The aim is to find the strain along [110] under uniaxial stress at which Ba2Tl2CuO6 (I4/mmm) has a volume per atom of 16.51 Å³ (tolerance 0.02 Å³). Calculations were run with PBE in the unnamed code. The available settings are limited to 0, +1.5, +3 and +4.5 %.

Run 1 is at +1.5 % and gives 16.62 Å³.

The value so far is too high. Since stretching a crystal usually gives it more volume, the next run used 0 %, which gave 16.51 Å³. This is within the tolerance of the target, so the search ends here.